This search asks which biaxial strain in the (001) plane gives VCoSi (half-Heusler) a maximum zone-centre phonon frequency without LO shift of 383.1 cm⁻¹, to within 2.0 cm⁻¹. Each step is a PBEsol calculation in VASP. We can compute the crystal only at -3, -2, -1 and 0 %.

Starting at -2 %, we get 395.6 cm⁻¹. Too high. To find the direction, we add a run at 0 % and obtain 373.3 cm⁻¹. Fitting a straight line to the last two runs, we expect the target at about -0.9 %. The run at -1 %, the nearest setting, returns 384.3 cm⁻¹. This result lies close enough to the target of 383.1 cm⁻¹, and the search ends after three runs.